The search seeks, among 10 crystals that contain aluminium, one with an effective hole mass of 0.637 mₑ to within 0.050 mₑ, calculating each candidate in turn with WC in FLEUR. All structures are those obtained by prior relaxation with r2SCAN.

Earlier calculations give the following minimum direct gaps for the candidates.

```
candidate,structure,minimum direct gap (eV)
Sc2AlN3,Immm,1.5
AlIn2N3,Immm,1.1
AlP,wurtzite,2.3
LaYAl2O6,P-3m1,3.7
AlAuS2,P6_3/mmc,1.7
LiAlS2,P6_3/mmc,2.3
Sr2AlSbO6,Fm-3m,2.3
LaLuAl2O6,P-3m1,3.6
ZnAlSbTe,R3m,1.0
BeAl2C2,P-3m1,2.9
```

The choice is guided by earlier results for crystals that contain aluminium, in which the effective hole mass is mostly larger where the minimum direct gap is larger. Sc2AlN3 is taken first and gives 0.394 mₑ. Since the value is too low, AlAuS2 follows, with its larger minimum direct gap of 1.7 eV. The result is 0.619 mₑ. The search ends here, as this crystal fulfils the requirement.